### Finding the biaxial strain in the (110) plane that gives SrTiO3 (cubic perovskite) a chosen density

For SrTiO3 (cubic perovskite), we look for the biaxial strain in the (110) plane that gives a density of 5.12 g/cm³, to within 0.01 g/cm³. Each run is a rigid-ion Morse calculation in LAMMPS. Only the settings -1, 0, +1 and +2 % are open to calculation, and no values in between can be tried.

Starting at 0 %, we find 5.05 g/cm³. So far the value is too low. Physics gives a clear hint here: stretching a crystal usually lowers its density. Following that hint, we move to -1 % and obtain 5.12 g/cm³. This meets the tolerance, and no further runs are needed.